Using SevenNet-l3i5 in SevenNet 0.13.0, we calculate the elastic constant C11 of 13 crystals that contain gallium one at a time until we find one that reaches 226 GPa within 10 GPa.

Before starting, we list the formation energy of each candidate, which is known from earlier calculations.

| candidate | structure | formation energy (eV/atom) |
|---|---|---|
| GaW4Se8 | F-43m | −0.44 |
| LuGa3O6 | R3 | −2.25 |
| MgZnGa4O8 | F-43m | −1.95 |
| Ga2Ru | P4/mmm | −0.43 |
| GaCuS2 | P3m1 | −0.50 |
| Ga2Cu9Au | P3m1 | 0.03 |
| Ga2In3AsP4 | R3m | −0.28 |
| GaAlN2 | P4/mmm | −0.60 |
| Ga2SbAs | P3m1 | −0.20 |
| GaAlAs2 | P-4m2 | −0.43 |
| V2GaAg4Si | R-3m | 0.25 |
| Ga2InBiO6 | R3 | −1.54 |
| AlGaO3 | R-3 | −2.41 |

For crystals that contain gallium, earlier results suggest that the formation energy and the elastic constant C11 tend to move in opposite directions: a higher formation energy mostly comes with a lower elastic constant C11. This helps us choose among the candidates.

1. The search opens with Ga2In3AsP4, whose calculated elastic constant C11 is 110 GPa.
2. To raise the result, a candidate with a lower formation energy is selected: Ga2InBiO6 (−1.54 eV/atom), giving 248 GPa.
3. Since the result is too high, GaAlN2 comes next. Its formation energy of −0.60 eV/atom is higher. The calculation gives 486 GPa.
4. The result for GaAlN2 moved away from the target, against the rule of thumb, so the formation energy is evidently not all that counts. We nevertheless continue the search. As the last result is too high, we pick Ga2Ru, whose formation energy of −0.43 eV/atom is higher, and find 229 GPa.

This crystal thus meets the target of 226 GPa within the tolerance, and the search is complete after four runs.